**Al2O3 (R-3c): band gap as a function of thickness of a film with (0001) faces**

A search was made for the thickness of a film with (0001) faces that brought the band gap of Al2O3 (R-3c) to 3.32 eV, within 0.07 eV, using calculations with PBE in Quantum ESPRESSO 7.5. No settings other than 4.4, 8.7, 13.1 and 17.5 Å could be used for the runs.

A first calculation was carried out at 13.1 Å and gave 4.73 eV.

This was higher than the target. A single result did not show in which direction to move, so the calculation was repeated at 17.5 Å, which gave 4.77 eV.

As the last step led away from the target, the next calculation was carried out at 8.7 Å, yielding 4.66 eV.

Although the previous step moved towards the target, it fell short, and a run at 4.4 Å followed. The result was 3.34 eV.

The value was within the tolerance, so the search concluded after four runs.